# Finding the biaxial strain in the (001) plane that sets the band gap of Si3Ge3N8 (Cc)

Target: a band gap of 3.234 eV for Si3Ge3N8 (Cc), within 0.020 eV. Setting: biaxial strain in the (001) plane. Method: PBE in the unnamed code. Calculations are available only at -0.75, 0, +0.75 and +1.5 %.

The search begins at 0 %, with a result of 3.076 eV. Too low so far. With one run, the way is unclear. We test +1.5 %, which gives 2.726 eV.

A straight line through the last two runs reaches the target at about -0.68 %. The nearest available setting is -0.75 %. It gives 3.225 eV. The run at -0.75 % gives 3.225 eV and meets the target.